Target ionisation energy: a search through films with (11-20) faces

This search covers 10 films with (11-20) faces. It looks for an ionisation energy of 4.7 eV, within 0.2 eV. Each run is an r2SCAN calculation in the unnamed plane-wave code for a single candidate.

The following table gives the band gap of the candidates. These values come from earlier calculations.

| candidate | crystal structure | film | band gap (eV) |
|---|---|---|---|
| MgZnSe2(11-20) | P3m1 | 8.3 Å | 2.98 |
| SnPbSe2(11-20) | R-3m | 13.0 Å | 0.93 |
| CaClF(11-20) | P6_3/mmc | 7.9 Å | 6.16 |
| GeSn(11-20) | P3m1 | 8.6 Å, H-capped | 0.76 |
| Cs4CdAsP(11-20) | R3m | 15.5 Å | 0.70 |
| Sc3AlN4(11-20) | R-3m | 7.7 Å | 0.57 |
| RbBrO3(11-20) | R3m | 12.3 Å | 4.60 |
| Cd2Hg2Te3Se(11-20) | R3m | 11.6 Å | 0.91 |
| In5Sb2P3(11-20) | R3m | 6.5 Å | 0.75 |
| CdHClO(11-20) | P6_3mc | 3.7 Å | 4.03 |

Among films with (11-20) faces, a larger band gap mostly goes with a higher ionisation energy. Earlier results show this. The search uses it as a guide. The first calculation is for CaClF(11-20). The result is 7.3 eV. The value lies above the target. So the next candidate should have a smaller band gap. MgZnSe2(11-20) is chosen, at 2.98 eV. Its result is 6.3 eV. Since the value is too high, SnPbSe2(11-20) follows. Its band gap of 0.93 eV is smaller. The calculation gives 4.6 eV. This crystal is the one sought. The search ends after three runs.